Goal: a density of 4.963 g/cm³ (tolerance 0.004 g/cm³) for ScGaO3 (R3c), by adjusting the strain along [0001] under uniaxial stress. Method: PET-OMat-S in UPET. Only the settings -3, -2, -1 and 0 % are open to me for calculations.

At 0 %, the first result was 4.909 g/cm³. So far the result is too low. It is known that stretching a crystal usually lowers its density. On that basis I continued with −1 %, which gave 4.936 g/cm³.

From a straight line through the last two runs I expected the target near −2.0 %. The run at −2 %, the nearest setting, gave 4.963 g/cm³. The result lies within the tolerance of the target, so no further runs are needed.